Calculations with PBE in the unnamed plane-wave code serve to find the biaxial strain in the (010) plane at which the band gap of Y2GeSnO7 (Cm) equals 3.38 eV within 0.01 eV. No settings other than -2.25, -1.5, -0.75 and 0 % were accessible to the calculations.

The first run, at 0 %, gives 3.30 eV. The first run, at the extreme end of the available settings, gives a value below the target, so only the settings on one side remain. The next is -1.5 %, which gives 3.36 eV.

A straight line through the last two runs reaches the target at about -2.00 %. The nearest available setting, -2.25 %, gives 3.38 eV. With this value inside the tolerance, no further runs are needed.